Among 11 crystals of three elements, a crystal with a cohesive energy of 3.79 eV/atom, within 0.08 eV/atom, was sought. Candidates were calculated one after another using RPA@HF in VASP 6.6.1. The crystal structures had been relaxed with r2SCAN before these calculations.

The candidates and their known mean atomic mass were as follows.

```
candidate  structure  mean atomic mass (u)
CdCN2           R-3m                 38.11
CuPN2          I-42d                 30.63
CuBS2          I-42d                 34.62
GaAlN2        Pmc2_1                 31.18
SrMg2O3         Immm                 30.70
LiAlTe2         P3m1                 72.28
MgP2O6          C2/m                 20.25
MgAs2O6         C2/m                 30.02
MgSb2O6         C2/m                 40.42
LiAlO2           R3m                 16.48
LiInTe2         P3m1                 94.24
```

In earlier results for crystals of three elements, a lower cohesive energy was mostly found where the mean atomic mass was higher. This trend guided the search. The search began with SrMg2O3, whose cohesive energy came out as 4.84 eV/atom. Being too high, the value called for a crystal with a higher mean atomic mass. LiAlTe2, at 72.28 u, was chosen and gave 2.89 eV/atom. To bring the value up toward the target, MgSb2O6 was taken next for its lower mean atomic mass of 40.42 u. The result was 3.84 eV/atom. The target was met by MgSb2O6, at 3.84 eV/atom, after three runs in total.